We ask which of 11 crystals that contain zinc has a bulk modulus of 127 GPa, within 4 GPa, and calculate the bulk modulus one candidate at a time with PBE in the unnamed code.

Previous calculations supply the mean nearest-neighbour distance for each candidate, listed here.

```
candidate	structure	mean nearest-neighbour distance (Å)
Mg5ZnSe6	R3	2.547
Y3ZnTlP4	P-43m	2.640
Zn6TeSe4S	P3m1	2.470
MgZnGe2O6	R3	1.922
ZnHg2S3	Imm2	2.438
HfZn2	cubic Laves	2.748
TiZnO3	C2/m	1.941
LaZnSbSe	P4/nmm	2.871
Mg2ZnCdS4	Pm	2.425
ZnHg2Te2S	Cm	2.554
MgZn3O4	P3m1	1.997
```

Earlier work on crystals that contain zinc shows the bulk modulus mostly falling as the mean nearest-neighbour distance rises, so candidates with a larger mean nearest-neighbour distance are expected to have a lower bulk modulus. For Mg2ZnCdS4, the first candidate, we obtain a bulk modulus of 57 GPa. Since the value lies below the target, we choose a smaller mean nearest-neighbour distance and calculate TiZnO3 (1.941 Å), which gives 129 GPa. The search therefore ends with this crystal after two runs.